Among 14 crystals that contain nitrogen, I wanted one with a density of 4.95 g/cm³, to within 0.30 g/cm³. The density was calculated with SevenNet-l3i5 in SevenNet for one candidate at a time.

The table below lists the mean atomic mass of each candidate, which was already known.

```
candidate         mean atomic mass (u)
Hf2NbVN4 (C2/m)                   69.6
ScGaN2 (P4/mmm)                   35.7
TiTaN2 (P3m1)                     64.2
Zr2NO (R-3m)                      53.1
TaMo2C2N (P-3m1)                  68.5
Sc2AlInN4 (Pmm2)                  36.0
Ti2CN (C2/m)                      30.4
Nb3VN4 (P-6m2)                    48.2
Nb4CN3 (Pm-3m)                    53.2
Zr2CN (Pmmn)                      52.1
HfTaCN (P3m1)                     96.4
TiNb2N3 (P-3m1)                   45.9
CdSnN2 (P3m1)                     64.8
TaWN2 (P3m1)                      98.2
```

The choice follows a trend seen earlier among crystals that contain nitrogen, where a higher mean atomic mass mostly goes with a higher density. The first candidate is ScGaN2, and its density comes out as 5.46 g/cm³. Too high. I moved to Ti2CN, whose mean atomic mass is lower at 30.4 u, and got 5.10 g/cm³. That matches the target of 4.95 g/cm³ within the tolerance, so this crystal is the one, found after two runs.